To determine the pressure at which MnFe6Co (Pmm2) attains a change in volume per atom of −4.975 %, within 0.200 %, a series of PBE calculations was carried out in VASP. Calculations are available only at 4, 8, 12 and 16 GPa, so the search is confined to these settings.

The first calculation, at 4 GPa, gives −1.347 %. With the first run placed at one end of the range of settings and its result too high, the remaining candidates all lay on one side, and the following run, at 8 GPa, gave −2.603 %.

A linear estimate based on the two most recent runs places the target near 15.6 GPa, so the next calculation is made at 16 GPa, the closest available setting. It yields −4.874 %. This is close enough to the target of −4.975 %, and the search ended after three runs.